For SnBi2P2I2 (R3m), we look for the pressure giving a lattice parameter c of 43.20 Å, accepting results within 0.05 Å. The calculations use LDA in SIESTA. The permitted settings are fixed at 0, 1.5, 3 and 6 GPa, and no other values can be requested.

The search begins with a run at 0 GPa. The result is 43.81 Å. At this point the result is too high. It is known that pressure usually shortens the lattice parameters, so the search moves to 1.5 GPa, obtaining 43.46 Å. A linear estimate from the last two results puts the target at roughly 2.6 GPa, so the next run is at 3 GPa. It gives 43.20 Å. That is within the tolerance of the target value, and no further runs are needed.